We look for the uniaxial strain along z at which SiC (wurtzite) has a shortest interatomic distance of 1.874 Å. A deviation of up to 0.001 Å is accepted. Each run is a PBEsol calculation with the unnamed code. Only the settings -2.4, -1.8, -0.6 and 0 % are available for runs.

At 0 %, the first calculation gives 1.883 Å.

So far the result is too high. From physics, stretching a crystal usually moves its atoms apart. The next setting is chosen on the side this points to. -1.8 % gives 1.874 Å. This value is close enough to the target of 1.874 Å. The search took two runs.